We run VASP 6.6.1 with PBE at several values of the strain along [0001] under uniaxial stress until the uniaxial stress of Ru6WMo (P-6m2) lies within 1.0 GPa of 9.3 GPa. We restrict the calculations to the settings -2, -1, +1 and +2 %, since the setup admits no others.

Starting at -1 %, we find -5.0 GPa.
So far the value is too low. We know that more stretching needs more tensile stress. The next run therefore uses +2 % and returns 9.6 GPa.
The result meets the target of 9.3 GPa within the tolerance, so the search stops here.